Dependence of the minimum direct gap of Si2GeN4 (Cc) on biaxial strain in the (001) plane

For Si2GeN4 (Cc), the biaxial strain in the (001) plane is sought at which the minimum direct gap equals 3.573 eV, with a tolerance of 0.008 eV. The values are obtained from calculations with PBEsol in Quantum ESPRESSO. Results can be obtained at -2.25, -1.5, -0.75 and 0 %, and at no other settings.

The starting point is 0 %, which gives 3.494 eV.

Because the initial run employed an extreme setting and its result fell short of the target, the search can continue in one direction only. The setting -0.75 % is taken next and yields 3.571 eV.

The result is therefore close enough to the target of 3.573 eV, and the search ends after two runs.